**Finding a suitable net spin moment per atom among crystals of space group I4/mmm**

Which of 11 crystals of space group I4/mmm has a net spin moment per atom of 0.71 μB, within 0.04 μB? To answer this, we calculate the net spin moment per atom with PBEsol in SIESTA, one candidate at a time. Before these calculations, the structures had been relaxed with another method, PBE. The table below lists the density of states near the Fermi level of each candidate, taken from earlier calculations.

| candidate | DOS within 0.2 eV of the Fermi level (states/eV per atom) |
|---|---|
| BaMnPb2 | 0.80 |
| Ni2CuO3 | 0.62 |
| Fe4Co3Ni | 1.04 |
| Co3Pd2Pt2 | 1.16 |
| MgTi2O4 | 0.56 |
| CaMnPb2 | 0.78 |
| CsMn2P2 | 0.67 |
| Fe2Ni3 | 1.00 |
| BaMnSb2 | 0.71 |
| Fe2Pd3Pt2 | 1.29 |
| SrMnPb2 | 0.76 |

The choice is guided by earlier results for crystals of space group I4/mmm. In these, a higher density of states near the Fermi level mostly comes with a larger net spin moment per atom.

The first candidate is CaMnPb2, with a net spin moment per atom of 0.95 μB. This is above the target. A lower density of states near the Fermi level should help. CsMn2P2 has a density of states near the Fermi level of 0.67 states/eV per atom, and its result is 0.72 μB. This crystal therefore meets the target, and the search stops after two runs.